This entry determines, by PET-OMat-S calculations in UPET, the biaxial strain in the (10-10) plane at which Mn3Ge (P6_3/mmc) attains a volume per atom of 11.93 Å³ within 0.04 Å³. The available settings are limited to 0, +1.2, +2.4 and +3.6 %. No other settings can be run.

I start at +2.4 % and obtain 12.17 Å³. I next try 0 %, because the current value is too high and stretching a crystal usually gives it more volume. The run gives 11.59 Å³. On a straight line through the last two runs the target lies at about +1.4 %, so I go to +1.2 %, the nearest setting on offer. It gives 11.94 Å³. With this value inside the tolerance, the search is complete after three runs.